The target is an effective hole mass of 1.548 mₑ for AlGaO3 (R3c), within 0.008 mₑ, and the variable to adjust is the biaxial strain in the (0001) plane. Each run was a calculation with PW91 in SIESTA. Before these calculations, the structures were relaxed using a different method, LDA. Only a fixed set of settings was available for the calculations, namely -1, -0.5, 0, +0.5 and +1 %, so the answer has to be one of these.

The search began with a run at 0 %, giving 1.477 mₑ. This is too low, and one run does not show which way to go, so a second run was made at −1 %. It gives 1.447 mₑ. This moved away from the target, so I went in the opposite direction to +0.5 %, which gives 1.545 mₑ. Since this is within the tolerance, the search stopped at this point, having taken three runs.